This section searches 9 crystals that contain niobium for a crystal with a formation energy of −0.18 eV/atom, allowing a deviation of 0.03 eV/atom. Calculations with MS0 in VASP 6.6.1 are carried out for one candidate after another.

The following table summarizes the mean nearest-neighbour distance of the candidates, as obtained in earlier calculations.

```
candidate,mean nearest-neighbour distance (Å)
NbWSiC (Pmm2),2.304
Nb3V3CoRh (R3),2.494
TaNbC2 (P-6m2),2.227
Nb6CoRh (Pm-3),2.606
Nb6As5P (P-62m),2.583
TaNbAl10Pt4 (Cmmm),2.621
TaNbN2 (P-6),2.083
NbMo3 (Fm-3m),2.752
Nb4CN3 (Cmmm),2.175
```

Earlier results for crystals that contain niobium indicate that the mean nearest-neighbour distance and the formation energy mostly rise together. Candidates with a larger mean nearest-neighbour distance are therefore expected to have a higher formation energy.

1. The search begins with Nb4CN3, and the calculation gives −0.88 eV/atom.
2. Because the last result is too low, the search moves to a crystal with a larger mean nearest-neighbour distance, namely Nb6CoRh (2.606 Å). The result is −0.18 eV/atom.

This crystal meets the target of −0.18 eV/atom within the tolerance, and the search ends after two runs.